For TaSbO5 (I4mm), the pressure is varied until the calculated volume per atom equals 18.726 Å³ within 0.050 Å³. All runs use PBE in CP2K. Calculations are available only at the following settings: 0, 1.5, 3 and 4.5 GPa.

The search begins at 0 GPa, which gives 19.102 Å³. With the result too high, the next setting is chosen on the side indicated by physics: pressure lowers the volume per atom. The run at 1.5 GPa returns 18.837 Å³.

The previous step moved toward the target without reaching it. A run further on, at 3 GPa, yields 18.585 Å³. The neighbouring settings 1.5 GPa and 3 GPa give results on either side of 18.726 Å³, and both miss the tolerance. The best available setting is therefore 1.5 GPa, with 18.837 Å³. On a straight line between the two results, the target corresponds to about 2.2 GPa.